**Finding the pressure that gives NaTlO2 (R-3m) a chosen minimum direct gap**

For NaTlO2 (R-3m), we look for the pressure at which the minimum direct gap equals 0.869 eV within 0.007 eV. Each run uses PBEsol in VASP. Our calculations admit no settings other than 0, 1.5, 3 and 4.5 GPa.

The first run, at 0 GPa, gives 0.735 eV. With the first run at the outermost setting and its value too low, all remaining settings lie on a single side. The calculation therefore continues with 1.5 GPa, which yields 0.780 eV.

The last two runs, joined by a straight line, point to roughly 4.5 GPa. We choose 4.5 GPa, the nearest available setting, and find 0.865 eV. The value falls within the tolerance, which concludes the search.